In this exercise, the biaxial strain in the (100) plane is varied until the volume per atom of TiWO4 (Cmmm) lies within 0.040 Å³ of 10.829 Å³. The volume per atom is calculated with PBE in VASP. For this exercise, the available settings are limited to -4.5, -3, -1.5 and 0 %.

We start at 0 % and obtain 11.091 Å³. So far the result is too high, and it is known that stretching a crystal usually gives it more volume. The search therefore continues with −1.5 % and obtains 10.822 Å³. That is close enough to 10.829 Å³ to lie within the tolerance, so the search stops after two runs.